The goal is to find the biaxial strain in the (001) plane at which the band gap of ZnTe (zinc blende) comes to 0.98 eV, give or take 0.01 eV. The tool for this is PBE, run in GPAW. The calculations could be run only at -0.75, 0, +0.75 and +1.5 %.

At 0 %, the first calculation yields 1.12 eV.

That is too high. A single run does not show which way to go, so a second run follows at +1.5 %. It gives 0.98 eV.

At +1.5 %, the result is 0.98 eV. That meets the target of 0.98 eV. The search took two runs.